Finding the biaxial strain in the (001) plane that gives Ba2YInSe5 (Cmc2_1) a chosen minimum direct gap

The aim is to find the biaxial strain in the (001) plane that brings the minimum direct gap of Ba2YInSe5 (Cmc2_1) to 0.96 eV, to within 0.01 eV. Calculations use PBEsol in GPAW. Only the settings 0, +1.5, +3 and +4.5 % are available for runs.

A first run at 0 % returns 1.08 eV. Since the opening run used a limiting setting and its value was too high, only one side is left to try. Running +1.5 % next gives 1.03 eV.

Linearly, the last two runs point to about +3.6 %. Running at +3 %, the nearest available, yields 0.96 eV. This lies within the tolerance of the target, so the search ends after three runs.